The search covers 11 crystals that contain sulfur, looking for an effective hole mass of 2.3 mₑ with a tolerance of 0.1 mₑ. Each candidate is calculated separately with LAK in VASP 6.6.1. Structural relaxation preceded these calculations and used PBEsol. Earlier calculations provide the minimum direct gap of all candidates, as summarized below.

```
candidate	minimum direct gap (eV)
Si2Se3S (C2)	3.097
MgCd2S3 (Pmn2_1)	2.460
Cd6TeS5 (P3m1)	0.324
Pb5Te2Se2S (R3m)	1.025
PbSO3 (P2_1/m)	4.011
Zr2Se3S (C2)	2.101
LiAg2PS4 (I-42m)	2.282
Cu4SO (P-43m)	1.581
In2CuPS2 (I-4m2)	0.572
Zn6TeS5 (P3m1)	1.000
Cs2Pt3Se2S2 (Fmm2)	1.877
```

For crystals that contain sulfur, earlier results link a larger minimum direct gap with a larger effective hole mass in most cases, which indicates where to look next. For Cu4SO, the first candidate, the result is 0.5 mₑ. A value that is too low calls for a larger minimum direct gap, so PbSO3, whose minimum direct gap is 4.011 eV, is calculated next, giving 2.3 mₑ. With this result the crystal sought is found, and no further candidates are examined.